The task is to find the biaxial strain in the (001) plane at which the minimum direct gap of ZrSiO4 (I-4m2) reaches 5.749 eV, within 0.010 eV. We answer this with PBE0@PBE calculations in GPAW. The crystal structures had been relaxed with PBE before these calculations. Runs can only be done at the following settings: -3.6, -2.4, -1.2 and 0 %.

The first setting is 0 %, which gives 5.964 eV. The first run used the setting at one end of the range, and its result was already too high. That leaves only the settings on one side, so the next run uses -1.2 %, which gives 5.894 eV.

From the last two runs, a linear estimate puts the target at roughly -3.7 %. We run at -3.6 %, as close as we can get, and obtain 5.753 eV. That falls within the tolerance, so the search is finished.